In this example we search for a value of the pressure. At that value, the lattice parameter c of Zr2TiVSi4 (Pmm2) should be 4.7083 Å, give or take 0.0090 Å. We use AM05 in SIESTA for every run. Only the following settings can be chosen for a run: 0, 3, 6, 9 and 12 GPa.

At 0 GPa, the first calculation yields 4.7600 Å. The current value is too high. Here the physics helps, since pressure usually shortens the lattice parameters. The next setting is therefore 6 GPa. It gives 4.6690 Å. The last two runs define a straight line. That line hits the target near 3.4 GPa. We run at 3 GPa, the nearest setting, and obtain 4.7128 Å. We have hit the target within the tolerance. The search is over.